This part asks at which pressure the lattice parameter c of PdPtTe2 (P-3m1) comes to 5.756 Å, with a tolerance of 0.004 Å. To answer this, calculations were run with SevenNet-0 in SevenNet. No settings other than 0, 1, 2, 3 and 4 GPa can be used in the calculations.

A first run is made at 1 GPa, and it gives 5.795 Å. The current result is too high. From physics it is known that pressure usually shortens the lattice parameters. Following this, the next run used 2 GPa and gave 5.773 Å.

Drawing a straight line through the last two results puts the target at about 2.8 GPa. The closest available setting is 3 GPa, and there the value is 5.757 Å. Since this lies within the tolerance, no further runs are needed.